Mg5ZnO6 (C2/m): which biaxial strain in the (010) plane gives a density of 3.938 g/cm³, to within 0.009 g/cm³? Calculations with SevenNet-l3i5 in SevenNet should answer this. Calculations are limited to the settings -1.5, -0.75, 0, +0.75 and +1.5 %.

Began at 0 % and got 4.022 g/cm³. As the value is too high and stretching a crystal usually lowers its density, the search moves to +0.75 %. This gives 3.979 g/cm³. From a linear estimate the target lies at about +1.47 %. The run at +1.5 %, as near as is available, gives 3.937 g/cm³. Inside the tolerance, so search finished. Total: three runs.